Using r2SCAN+D3(BJ) in GPAW, we search for the biaxial strain in the (0001) plane at which the volume per atom of SiH (P-3m1) lies within 0.02 Å³ of 15.49 Å³. The setting cannot be varied freely here, because results can be obtained at -3, -2, -1 and 0 % and at no other values.

We begin at 0 % and obtain 15.81 Å³. So far the value is too high. Since stretching a crystal usually gives it more volume, the next setting should lie on the side that corrects this, and we therefore try −2 %, which gives 15.49 Å³. Since this is close enough to the target of 15.49 Å³, no further runs are needed.